## A worked example: pressure and the volume per atom of SiPbP2 (R3m)

Here we search for one setting. What pressure brings the volume per atom of SiPbP2 (R3m) to 23.823 Å³? We accept any result within 0.100 Å³. The runs use SIESTA 5.4.2 with LDA. We can only run the calculation at a fixed set of settings. These are 0, 1, 2 and 3 GPa.

Run one, at 0 GPa, gives 25.400 Å³. We are too high at the moment. Recall that pressure lowers the volume per atom. This points us to 1 GPa, which gives 24.439 Å³. A linear estimate gives about 1.6 GPa. We pick 2 GPa, the closest available setting. The run gives 23.862 Å³. That is within the tolerance, so the search ends.